Minimum direct gap across crystals of four elements and the search for a target value

Among 8 crystals of four elements, I looked for one with a minimum direct gap of 0.8 eV to within 0.1 eV. The calculations were done with LDA in SIESTA, one candidate at a time. From earlier calculations, the mean nearest-neighbour distance of each candidate is already known. Here they are:

<table>
<tr><th>candidate</th><th>structure</th><th>mean nearest-neighbour distance (Å)</th></tr>
<tr><td>Cs2CdPbF6</td><td>Fm-3m</td><td>2.4103</td></tr>
<tr><td>ScAlSb2O6</td><td>Pmm2</td><td>1.9397</td></tr>
<tr><td>Sc2PbB2O7</td><td>R32</td><td>1.5950</td></tr>
<tr><td>ZnInPTe</td><td>R3m</td><td>2.4476</td></tr>
<tr><td>BaHf2PbO6</td><td>Pmm2</td><td>2.1707</td></tr>
<tr><td>Al2In4As3P3</td><td>Cm</td><td>2.4835</td></tr>
<tr><td>ScTa2AlO8</td><td>P2</td><td>1.9113</td></tr>
<tr><td>AlIn4As3P2</td><td>R3m</td><td>2.5187</td></tr>
</table>

The choice was guided by earlier results for crystals of four elements, where those with a larger mean nearest-neighbour distance mostly had a smaller minimum direct gap. The first calculation, for Cs2CdPbF6, gave 4.5 eV. Since the result is above the target, I moved to a larger mean nearest-neighbour distance and took AlIn4As3P2 (2.5187 Å), which gave 0.3 eV. A straight line through the last two results puts the target at a mean nearest-neighbour distance of about 2.5058 Å. Of the candidates left, Al2In4As3P3 comes nearest, at 2.4835 Å, and it gave 0.8 eV. Since that is close enough to 0.8 eV, this crystal is the one the search was meant to find, and the search ends after three runs.